For ZrTaNbN3 (Amm2), I look for the strain along [100] under uniaxial stress at which the volume per atom comes to 10.76 Å³, within 0.01 Å³, using PBEsol in VASP 6.6.1. The available runs cover -1.5, -0.75, 0, +0.75 and +1.5 %, with nothing in between.

My first run is at 0 %. It gives 10.85 Å³. At this point the result is too high, and stretching a crystal usually gives it more volume. That points to -1.5 %, and the run there gives 10.76 Å³. That is within the tolerance, and the search stops here.